**Search among crystals that contain bismuth for a target formation energy**

Target: a formation energy of −2.151 eV/atom, within 0.060 eV/atom. Candidates: 8 crystals that contain bismuth. Method: MACE-MPA-0 in MACE, one candidate per run. Earlier calculations give the mean nearest-neighbour distance of each candidate:

```
candidate           mean nearest-neighbour distance (Å)
LiTiSnBiO6 (R3)                                  2.0477
LiZrTiBiO6 (Cm)                                  1.9628
LuIn2BiO6 (P-3m1)                                2.1745
NaBiSe2 (R-3m)                                   3.0015
LuBi (rock salt)                                 3.1038
Ca8Bi3SbO2 (Amm2)                                2.7358
Ge2BiSb3Se8 (C222)                               2.8242
Ge2Bi2O7 (Fd-3m)                                 2.0287
```

Earlier results for crystals that contain bismuth show that those with a larger mean nearest-neighbour distance mostly have a higher formation energy. This guides the choice of candidates. Run 1: NaBiSe2, with a formation energy of −0.753 eV/atom. This is too high, so the next candidate has a smaller mean nearest-neighbour distance: LuIn2BiO6, with 2.1745 Å. It gives −2.125 eV/atom. The crystal meets the criterion, so no further candidate is needed. Total: two runs.